Screening films with (001) faces for a target electron affinity

This search covers 16 films with (001) faces, and the aim is an electron affinity of 1.06 eV within 0.20 eV. Candidates are calculated one by one with PBEsol in GPAW 26.7.0.

Each candidate's band gap, known from earlier calculations, appears in the following table.

| candidate | crystal structure | film | band gap (eV) |
|---|---|---|---|
| PdTe2(001) | Pa-3 | 6.6 Å | 0.2 |
| SiGe(001) | C2/c | 5.6 Å, H-capped | 2.1 |
| GeO2(001) | rutile | 4.3 Å | 0.5 |
| KI(001) | rock salt | 17.5 Å | 4.0 |
| AgCl(001) | – | 8 Å, Ag at the surface | 0.9 |
| MgSiO3(001) | C2/m | 11.0 Å | 2.7 |
| Ba2SnO4(001) | I4/mmm | 6.6 Å | 2.4 |
| Na4ZnCdS4(001) | I222 | 10.9 Å | 2.2 |
| InS(001) | Pnnm | 7.9 Å | 1.2 |
| CaTe(001) | rock salt | 9.4 Å | 1.7 |
| SrF2(001) | Pnma | 7.4 Å | 6.4 |
| CaTiO3(001) | Pnma | 5.3 Å | 3.1 |
| Ti5Se2O8(001) | – | 12 Å, Se at the surface | 0.4 |
| BiS2(001) | C2/m | 4.4 Å | 1.4 |
| OsSe2(001) | Pa-3 | 8.9 Å | 0.3 |
| CsI(001) | rock salt | 11.4 Å | 3.9 |

Guiding the choice is a trend seen in earlier results for films with (001) faces, where a larger band gap mostly goes with a smaller electron affinity. The first candidate is SiGe(001), with an electron affinity of 3.21 eV. Since the result is above the target, the next candidate has a larger band gap. The choice is CsI(001) (3.9 eV), which gives 1.53 eV. A straight line through the last two results puts the target at a band gap of about 4.4 eV. Of those left, KI(001) comes nearest (4.0 eV), and it gives 1.75 eV. Moving away from the target, the result for KI(001) goes against the rule of thumb, and the band gap is evidently not all that counts. The search goes on. With the result too high, SrF2(001) is chosen for its larger band gap of 6.4 eV. It yields 1.15 eV. After four runs, SrF2(001) reaches 1.15 eV and so meets the target of 1.06 eV.